# Matching a target bulk modulus among crystals that contain magnesium

Candidates from a set of 10 crystals that contain magnesium are calculated one at a time with PBE in the unnamed code, until one shows a bulk modulus of 42 GPa within 5 GPa.

We collect the formation energy of the candidates, taken from earlier calculations, in the following table.

| candidate | formation energy (eV/atom) |
|---|---|
| K2MgMnF6 (C2/m) | −2.8607 |
| MgGeO3 (R-3) | −2.0998 |
| MgNi3O4 (Pm-3n) | −1.2373 |
| MgZnSeS (P3m1) | −0.9991 |
| Mg4Si3SnN8 (R3m) | −0.6287 |
| Ca3Mg2 (P4/mbm) | −0.0342 |
| MgGeN2 (R3m) | −0.3357 |
| Mg3Zn2O5 (Immm) | −2.1202 |
| Mg2Cd4TeS5 (P3m1) | −0.8145 |
| MgIn3 (P4/mmm) | −0.0384 |

In earlier results for crystals that contain magnesium, the bulk modulus is mostly lower where the formation energy is higher. This guides which candidate we examine next. The first candidate, Mg3Zn2O5, gives 155 GPa. Since the result is too high, the next candidate has a higher formation energy. For MgGeN2 (−0.3357 eV/atom), we obtain 128 GPa. This is too high, so we turn to a crystal with a higher formation energy: Ca3Mg2, with −0.0342 eV/atom, gives 23 GPa. The straight line through the last two results meets the target at a formation energy of about −0.0888 eV/atom, so MgIn3, with −0.0384 eV/atom, comes next. It gives 36 GPa. Search terminated without result. From the results so far and the search rule, the sought crystal should have a formation energy between −0.3357 eV/atom and −0.0384 eV/atom. None of the untried candidates falls in this interval. Closest value obtained: 36 GPa, for MgIn3.